The aim is to find, among 9 crystals that contain aluminium, a crystal whose band gap equals 5.29 eV to within 0.09 eV. Candidates are evaluated successively by mBJ calculations with VASP. Prior to these calculations, all structures had been relaxed using PBE.

The following table gives the known mean atomic mass for all candidates.

```
candidate          mean atomic mass (u)
Al3InO6 (R3)                         29
ScAlGa2S6 (R3)                       40
SrZrAl2O6 (I-42m)                    33
AlInSbP (Cm)                         74
Al2Ag2TeSe3 (C2)                     79
Sc2Al3InN6 (Cm)                      31
YAlN2 (P3m1)                         36
ScAlGaInN4 (Pm)                      39
AlGaCu2O4 (C2/m)                     36
```

For crystals that contain aluminium, prior data suggest that the mean atomic mass and the band gap move in opposite directions: a higher mean atomic mass mostly coincides with a smaller band gap. This relation is used to guide the search.

Calculation of the band gap of AlInSbP, the first candidate, gives 1.07 eV. The value lies below the target. The next candidate, Al3InO6, has a lower mean atomic mass of 29 u and gives 5.29 eV. This crystal is therefore the one sought, and the search ends after two runs.